The density of Al2O3 (R-3c) is to reach 3.922 g/cm³ within 0.010 g/cm³. The biaxial strain in the (0001) plane needed is found by calculations with PBE in Quantum ESPRESSO 7.5. Of all settings, only -3.6, -2.4, -1.2 and 0 % can be used for runs.

Starting at 0 %, the result is 3.846 g/cm³.

It is known that stretching a crystal usually lowers its density. With the value too low, this favours -1.2 %, which gives 3.917 g/cm³.

The search is complete after two runs, as this result lies within tolerance.